For a set of 12 crystals of space group Cmc2_1 that contain nitrogen, a candidate with a mean nearest-neighbour distance of 2.0651 Å, within 0.0100 Å, was sought. The calculations were performed with VASP 6.6.1 and PBE, one candidate at a time.

The following table gives the known mean atomic mass for each candidate.

\begin{tabular}{lr}
\hline
candidate & mean atomic mass (u) \\
\hline
Zr3N2O3 & 43.7 \\
RuMoN2 & 56.3 \\
ScAl2N3 & 23.5 \\
Ti2SN2 & 31.2 \\
LiSi2N3 & 17.5 \\
Ga3PN2 & 44.7 \\
Al3BN4 & 18.5 \\
Ga2InN3 & 49.4 \\
Al3GaP2N2 & 30.1 \\
ScIn2N3 & 52.8 \\
NaSi2N3 & 20.2 \\
In2BN3 & 47.1 \\
\hline
\end{tabular}

Earlier results for crystals of space group Cmc2_1 that contain nitrogen show that those with a higher mean atomic mass mostly have a larger mean nearest-neighbour distance. This trend was used to guide the choice of candidates.

For LiSi2N3, the first candidate, the mean nearest-neighbour distance was calculated as 1.7804 Å. The result lay below the target. Accordingly, a candidate with a higher mean atomic mass was selected, namely In2BN3 (47.1 u), which gave 1.7929 Å. As the value was too low, RuMoN2 was taken next because of its higher mean atomic mass of 56.3 u. A value of 2.0605 Å was obtained. This crystal matches the target of 2.0651 Å within the tolerance and was accordingly taken as the result of the search.